# Matching a specified formation energy among crystals that contain magnesium

Using SIESTA 5.4.2 and LDA, the formation energy is calculated for candidates from a set of 14 crystals that contain magnesium, one at a time, until a value within 0.1000 eV/atom of -1.0510 eV/atom is found.

For each candidate, the mean nearest-neighbour distance from earlier calculations is as follows.

| candidate | mean nearest-neighbour distance (Å) |
|---|---|
| Mg3As2 (Pn-3m) | 2.6565 |
| Mg2Zn4Se5S (P3m1) | 2.4355 |
| Mg2Zn3CdTe2Se4 (Cm) | 2.4929 |
| NaMgF3 (cubic perovskite) | 2.0836 |
| Mg5SeS4 (R3m) | 2.4520 |
| Mg3H3N (Pm-3m) | 2.0907 |
| MgPbS2 (R-3m) | 2.7039 |
| Mg5Hg3SeS7 (P3m1) | 2.4650 |
| LiMg7 (P-6m2) | 3.0680 |
| Mg2ZnCdS2O2 (Pm) | 2.0826 |
| Mg2CdHg2Te5 (I-4m2) | 2.7895 |
| MgCu2SiS4 (I-42m) | 2.2137 |
| MgZrO3 (P4mm) | 2.0112 |
| MgSnTeS (Pmn2_1) | 2.7422 |

Selection rule, valid for crystals that contain magnesium: a larger mean nearest-neighbour distance mostly indicates a higher formation energy, according to earlier results. Run 1, MgZrO3: -3.1829 eV/atom. Since the value falls short of the target, the search moves to a larger mean nearest-neighbour distance. MgPbS2, at 2.7039 Å, gives -1.1006 eV/atom. The result agrees with the target of -1.0510 eV/atom within the tolerance. This crystal is therefore the one sought, found after two runs.